Calculations with LDA in SIESTA 5.4.2, done one candidate at a time, are used to find which of 9 crystals that contain nickel has a formation energy of −0.112 eV/atom within 0.020 eV/atom. Known values of the mean nearest-neighbour distance from earlier calculations are collected for all candidates here.

| candidate | mean nearest-neighbour distance (Å) |
|---|---|
| NiCu2 (Immm) | 2.45 |
| NiCu5Sn2 (Amm2) | 2.53 |
| Al5Ni4Cu (P-6m2) | 2.44 |
| CoNiRu2 (P3m1) | 2.46 |
| NiMo3 (Cu3Au type) | 2.69 |
| NiAs2 (fluorite) | 2.50 |
| NbNiSi (half-Heusler) | 2.42 |
| Mn2GaNiN (P4/mmm) | 2.00 |
| NiRuSi2 (Pmn2_1) | 2.32 |

Among crystals that contain nickel, a larger mean nearest-neighbour distance has mostly gone with a higher formation energy in earlier results, and the search uses this to choose.

The first candidate is Mn2GaNiN, with a formation energy of −0.508 eV/atom. Since the result falls short of the target, NbNiSi follows, its mean nearest-neighbour distance being larger at 2.42 Å. The result is −0.441 eV/atom. The value is below the target. A candidate with a larger mean nearest-neighbour distance, NiCu5Sn2 at 2.53 Å, gives −0.019 eV/atom. From a linear estimate the target lies near a mean nearest-neighbour distance of 2.51 Å. Among the candidates left, NiAs2 at 2.50 Å is closest. It returns −0.104 eV/atom. The search ends here, since this crystal meets the target of −0.112 eV/atom.